Calculations with PET-MAD-S 1.6 (UPET) were used to establish which biaxial strain in the (0001) plane brings the strain normal to the plane of Rb4PdPtC4 (P-3m1) to -0.10 %, with a tolerance of 0.02 %. At -3, -1.5, +1.5 and +3 %, and at no other setting, runs could be performed.

Starting at -3 %, the calculation yields 0.21 %.
The value obtained so far is too high. Since a crystal that is stretched in a plane usually gets thinner across it, the next run uses +1.5 %, which gives -0.10 %.
With this value inside the tolerance, the search is complete.